**Crystals of three elements screened for a given maximum zone-centre phonon frequency without LO shift**

Calculations with Stillinger-Weber in LAMMPS were run one candidate at a time to find which of 15 crystals of three elements had a maximum zone-centre phonon frequency without LO shift of 232 cm⁻¹, within 10 cm⁻¹. Earlier calculations had given the bulk modulus for every candidate. The values were as follows.

| candidate | structure | bulk modulus (GPa) |
|---|---|---|
| Cd2HgTe3 | I-4m2 | 42.51 |
| Hg2SeS | P3m1 | 59.48 |
| Hg6TeS5 | P31m | 63.37 |
| Zn2TeSe | Pm | 74.75 |
| Cd5Te4Se | I-4 | 44.66 |
| Zn5Te4S | R3m | 69.35 |
| Hg5Se2S3 | I-4m2 | 61.01 |
| Cd4HgTe5 | I-4 | 42.56 |
| ZnCd3Se4 | P-43m | 57.48 |
| Hg3TeSe2 | P6_3mc | 47.43 |
| Zn7Se5S2 | R3m | 73.99 |
| Zn6Te5S | Cm | 66.94 |
| Hg4TeS3 | Cm | 60.27 |
| Zn2HgS3 | P3m1 | 85.07 |
| Zn2HgSe3 | Imm2 | 59.72 |

For crystals of three elements, earlier results had shown that the bulk modulus and the maximum zone-centre phonon frequency without LO shift mostly rose together, with a higher bulk modulus giving a higher maximum zone-centre phonon frequency without LO shift. We relied on this when choosing.

The first candidate was Zn5Te4S, whose maximum zone-centre phonon frequency without LO shift came out at 399 cm⁻¹.

That was too high, so a crystal with a lower bulk modulus came next: Cd5Te4Se, whose bulk modulus was 44.66 GPa. It gave 229 cm⁻¹.

That result matched 232 cm⁻¹ within the tolerance, so the search stopped after two runs.